At which biaxial strain in the (001) plane does the density of MgZn2 (cubic Laves) reach 5.532 g/cm³, within 0.010 g/cm³? We answer this with calculations using r2SCAN in GPAW. Runs are available at -3, -2, -1 and 0 % and at no other settings.

The first run, at 0 %, gives 5.342 g/cm³.

A value that is too low can be corrected with some basic physics: stretching a crystal usually lowers its density. So we move to -2 %. This gives 5.494 g/cm³.

The last step went the right way but not far enough, so we go further, to -3 %. This gives 5.538 g/cm³.

At -3 % we get 5.538 g/cm³, which meets the target. The search needed three runs.

If we interpolate between our runs, the setting that gives exactly 5.532 g/cm³ is about -2.86 %.

For reference, here are all the runs from this section, in the order they were carried out.

| strain (%) | density (g/cm³) |
|---|---|
| 0 | 5.342 |
| -2 | 5.494 |
| -3 | 5.538 |